For WMo2N3 (Cmc2_1), the question is which biaxial strain in the (001) plane yields a mean nearest-neighbour distance of 2.1613 Å, within 0.0008 Å. The answer is sought through PET-OMAD-S calculations performed with UPET. Only the settings -0.75, 0, +0.75 and +1.5 % are accessible to the calculations.

The search begins at 0 %, which gives 2.1551 Å. At this stage the result is too low. It is known that stretching a crystal usually moves its atoms apart. The search therefore moves to +0.75 %, where the value is 2.1588 Å.

A linear estimate from the last two results places the target near +1.26 %. At +1.5 %, the closest setting available, the value is 2.1627 Å. Although the target of 2.1613 Å lies between the results for the neighbouring settings +0.75 % and +1.5 %, neither is within the tolerance. The closest result belongs to +1.5 %, namely 2.1627 Å. By linear interpolation, the target would be reached at approximately +1.23 %.

All runs are summarised in the following table in chronological order.

| strain (%) | mean nearest-neighbour distance (Å) |
|---|---|
| 0 | 2.1551 |
| 0.75 | 2.1588 |
| 1.5 | 2.1627 |